The goal is a density of 8.911 g/cm³ for ScRh6Se2C2 (Pm), within 0.010 g/cm³. We vary the biaxial strain in the (010) plane and calculate with PBEsol in GPAW 26.7.0. Calculations are available only at 0, +1, +2 and +3 %.

We start at +1 %. This gives 9.059 g/cm³. So far the value is too high. The next setting is +2 %, chosen because stretching a crystal usually lowers its density. It gives 8.992 g/cm³. Drawing a straight line through the last two results points to about +3.2 %. At the nearest setting, +3 %, the result is 8.914 g/cm³. The tolerance is met, and the search ends here.

Below, the runs appear in the order in which they were carried out.

| strain (%) | density (g/cm³) |
|---|---|
| 1 | 9.059 |
| 2 | 8.992 |
| 3 | 8.914 |